## Worked example: finding the pressure at which ZrTi3O8 (P2) reaches a chosen volume per atom

Let us find the pressure at which ZrTi3O8 (P2) reaches a volume per atom of 10.858 Å³, to within 0.060 Å³. We try settings one at a time, calculating each with MACE at the MACE-MPA-0 level. For this exercise, a calculation can be done at 0, 5, 10 and 15 GPa, but not in between or beyond these values.

The first run, at 0 GPa, gives 11.151 Å³. The value so far is too high. Since pressure lowers the volume per atom, the next setting should be 10 GPa. It gives 10.520 Å³. Drawing a straight line through the last two points, we expect the target near 4.6 GPa. We run the closest setting, 5 GPa, and get 10.837 Å³. This is within the tolerance, so the search ends here.

The runs described above are summarised below, from first to last.

```
pressure (GPa)	volume per atom (Å³)
0	11.151
10	10.520
5	10.837
```